The maximum zone-centre phonon frequency without LO shift of crystals of space group P6/mmm and the selection of a candidate

Calculations with PBE in VASP are used, one candidate at a time, to find which of 14 crystals of space group P6/mmm has a maximum zone-centre phonon frequency without LO shift of 162.5 cm⁻¹ to within 30.0 cm⁻¹.

Each candidate's mean atomic mass is known in advance, as the following table shows.

| candidate | mean atomic mass (u) |
|---|---|
| CdHg2 | 171.2 |
| Li3N | 8.7 |
| MgB2 | 15.3 |
| ZnBe5 | 18.4 |
| SrAu5 | 178.7 |
| Zr | 91.2 |
| LaRu3Si2 | 83.0 |
| CdBi2 | 176.8 |
| Ni6MoSi6 | 47.4 |
| RbC8 | 20.2 |
| HfB2 | 66.7 |
| Li3As | 23.9 |
| NbB2 | 38.2 |
| Li3P | 12.9 |

Within crystals of space group P6/mmm, earlier results show that the maximum zone-centre phonon frequency without LO shift is mostly lower where the mean atomic mass is higher. This tendency guides the selection.

A first calculation for LaRu3Si2 yields 409.8 cm⁻¹. Too high a result points to a higher mean atomic mass, and Zr, at 91.2 u, is calculated next, yielding 145.0 cm⁻¹. This crystal is therefore the one that was sought.